Screening crystals of three elements for a target band gap

The search covers 10 crystals of three elements and looks for a band gap of 3.283 eV within 0.200 eV. Each candidate is calculated in turn with PBE0@PBE in GPAW. Crystal structures come from a prior relaxation with PBEsol.

The following table gives the mean atomic mass of every candidate, known in advance.

```
candidate         mean atomic mass (u)
SnPbS4 (I-4)                     75.69
BAsO4 (I-4)                      24.95
Cs2ReCl6 (Fm-3m)                 73.86
WSnO5 (Pmn2_1)                   54.65
CsSnI3 (Pnma)                   126.46
Al2InN3 (P-3m1)                  35.13
Al4BSb5 (Imm2)                   72.75
GaAsO4 (P3_121)                  34.77
Si3CO8 (R3m)                     18.69
KLiS (P4/nmm)                    26.03
```

Among crystals of three elements, earlier results show that a higher mean atomic mass mostly goes with a smaller band gap. This guides the choice of candidates.

First, SnPbS4 is calculated. Its band gap is 2.379 eV. This is too low, so the next candidate has a lower mean atomic mass: WSnO5, with 54.65 u. It gives 3.200 eV. This crystal is the one sought, and the search ends.